The target is a density of states near the Fermi level of 0.735 states/eV per atom, with a tolerance of 0.040 states/eV per atom, and the candidates are 14 films that contain yttrium. Their density of states near the Fermi level is calculated individually with r2SCAN in the unnamed plane-wave code. The mean nearest-neighbour distance of each candidate is known from earlier calculations and is listed in the following table.

| candidate | crystal structure | film | mean nearest-neighbour distance (Å) |
|---|---|---|---|
| Y2BiO2(101) | I4/mmm | 7.4 Å | 2.3822 |
| Y2AlSi2(100) | Immm | 6.1 Å | 2.6823 |
| YRh2Ge2(100) | I4/mmm | 8.2 Å | 2.5323 |
| YTaC2(11-20) | R-3m | 8.1 Å | 2.2145 |
| YScPb(100) | I4/mmm | 9.0 Å | 3.1160 |
| Y4Ni3Si(001) | – | 11 Å, Si at the surface | 2.5993 |
| YB6(111) | Pm-3m | 9.3 Å | 1.7986 |
| Y4HfN5(110) | I4/m | 5.3 Å | 2.2214 |
| Y2ZnPt(110) | P4/mmm | 10.1 Å | 2.9070 |
| YGaPt2(10-10) | P6_3/mmc | 11.3 Å | 2.6415 |
| LaY(11-20) | R3m | 5.5 Å | 3.4621 |
| Y4AlNi3(001) | – | 11 Å, Al at the surface | 2.6346 |
| Y4TaN5(110) | I4 | 15.8 Å | 2.2161 |
| YNi2B2C(100) | I4/mmm | 7.0 Å | 1.8251 |

In earlier results for films that contain yttrium, the mean nearest-neighbour distance and the density of states near the Fermi level mostly rise together, a larger mean nearest-neighbour distance corresponding to a higher density of states near the Fermi level. This trend directs the search. Starting with Y2AlSi2(100), one obtains 0.648 states/eV per atom. Too low a result calls for a larger mean nearest-neighbour distance. The candidate Y2ZnPt(110), at 2.9070 Å, gives 0.744 states/eV per atom. With 0.744 states/eV per atom, Y2ZnPt(110) satisfies the target, and the search is complete after two runs.